Identifying a crystal with a set mean nearest-neighbour distance among crystals of space group R3m

Among 11 crystals of space group R3m, we search for one with a mean nearest-neighbour distance of 1.910 Å within 0.030 Å. Candidates are computed one by one using PBE in VASP. Below, the candidates are listed with their known mean atomic mass.

| candidate | mean atomic mass (u) |
|---|---|
| Cd4Te3Se | 113.9 |
| Ga5P4N | 48.7 |
| ZrWMoC2 | 79.0 |
| Y2Pt2SbAs | 127.4 |
| CuAgIBr | 94.6 |
| Ga2In2As3N | 76.0 |
| Zn3AlGaO6 | 35.3 |
| GaIn3N4 | 58.8 |
| K5AuCS | 54.6 |
| HfSi4C5 | 35.1 |
| AlGa3SbAsP2 | 61.8 |

The choice of candidates relies on a trend from earlier results for crystals of space group R3m: a higher mean atomic mass mostly goes with a larger mean nearest-neighbour distance. Starting with CuAgIBr yields 2.593 Å. Since the value is too high, HfSi4C5 is tried next, having a lower mean atomic mass of 35.1 u. It yields 1.926 Å. This crystal is the one sought, and the search ends after two runs.